Finding the right strain along [010] under uniaxial stress for a chosen Fermi velocity in PtRh2Mo (Pmm2)

The aim is to find the strain along [010] under uniaxial stress that gives PtRh2Mo (Pmm2) a Fermi velocity of 3.68 ×10⁵ m/s, within 0.01 ×10⁵ m/s. This is worked out with a series of calculations using r2SCAN in VASP 6.6.1. The possible settings are 0, +0.75, +1.5 and +2.25 %. Runs at other values are not an option.

We start at 0 % and get 3.62 ×10⁵ m/s.

The opening run sat at one end of the range of settings, and its value was too low. With only one direction left to explore, we move to +1.5 %, which produces 3.68 ×10⁵ m/s. This meets the target of 3.68 ×10⁵ m/s within the tolerance, so no further runs are needed. In all, the search took two runs.